What strain along [010] under uniaxial stress brings the volume per atom of Ni8SiGe3 (Pmm2) to 11.26 Å³? We accept anything within 0.01 Å³ and find it with r2SCAN calculations in VASP. Keep in mind that runs are possible only at -1.5, -0.75, 0, +0.75 and +1.5 %, and at no other setting.

First we try 0 %. The result is 11.30 Å³. The result is too high. It helps to recall that stretching a crystal usually gives it more volume. Following that, we try -1.5 %, which gives 11.21 Å³. A straight line through the last two runs reaches the target at about -0.67 %. The nearest setting we can use is -0.75 %, and it gives 11.26 Å³. This is close enough to 11.26 Å³, and we can stop after three runs.